**Searching crystals of space group Cm for a given minimum direct gap**

In this exercise I search 11 crystals of space group Cm for a minimum direct gap of 2.9 eV, within 0.1 eV, calculating one candidate at a time with HSE06@PBE in GPAW 26.7.0. For the structures themselves I relied on a prior relaxation with PBEsol. The following table gives the known mean atomic mass of every candidate.

```
candidate	mean atomic mass (u)
MgZnCd2O4	47.3
Al5GaSb4P2	62.8
Mg2Zn2SiGeO8	29.1
Al5InAs3P3	47.3
Na3TaNb2O9	38.6
ZnCd3S4	66.4
Al2GaSb2P	66.4
YAl2Ga2InN6	40.1
B5P4N	19.2
Al3Ga3As2N4	41.3
Ga5SbAs2P2	68.2
```

Earlier results for crystals of space group Cm show that those with a higher mean atomic mass mostly have a smaller minimum direct gap. I use this to choose the next candidate.

I begin the search with Al5InAs3P3 and obtain 2.4 eV.

This is too low, so I take a crystal with a lower mean atomic mass next: YAl2Ga2InN6, whose mean atomic mass is 40.1 u. It gives 2.9 eV.

This is the crystal I was after, which ends the search.